## Tuning the maximum zone-centre phonon frequency without LO shift of FeAsCl (Pmn2_1) through the pressure

Using VASP 6.6.1 with PBEsol, runs at several settings were made to find the pressure at which the maximum zone-centre phonon frequency without LO shift of FeAsCl (Pmn2_1) is 393.54 cm⁻¹, within 1.00 cm⁻¹. Only the settings 0, 2.5, 5 and 7.5 GPa were available for the runs.

Starting at 2.5 GPa, the calculation returns 385.51 cm⁻¹.

This value is lower than the target, and to find out which way to go a second run was made at 5 GPa, which gives 393.50 cm⁻¹. Since this result lies within the tolerance, the search was complete after two runs.